Which biaxial strain in the (010) plane gives NbWMo2Se8 (Pmm2) the wanted volume per atom

This section looks for the biaxial strain in the (010) plane at which the volume per atom of NbWMo2Se8 (Pmm2) is 21.89 Å³, within 0.05 Å³. All runs use rVV10 in the unnamed code. Calculations can be carried out only at the following settings: -1.5, -0.75, 0, +0.75 and +1.5 %.

At 0 %, the first run gives 21.68 Å³.

It is known that stretching a crystal usually gives it more volume. With the current value too low, the search moves to +0.75 %, and the run returns 21.91 Å³.

Here the result falls within the tolerance, which concludes the search.

By interpolation, the setting for exactly 21.89 Å³ is about +0.685 %.